**Target in-plane stress for WP2 (Cmc2_1): search over biaxial strain in the (001) plane**

Calculations with HSE06 in the unnamed code are used to determine the biaxial strain in the (001) plane at which the in-plane stress of WP2 (Cmc2_1) equals −5.0 GPa, within 0.9 GPa. Calculations are available only at the following settings: -2, -1, +1 and +2 %.

Starting at −2 %, the calculation returns −9.5 GPa. It is known that more stretching needs more tensile stress. As the value was too low, the search moved to −1 %, and the result was −4.6 GPa. The deviation from the target is within the tolerance. The search therefore ends.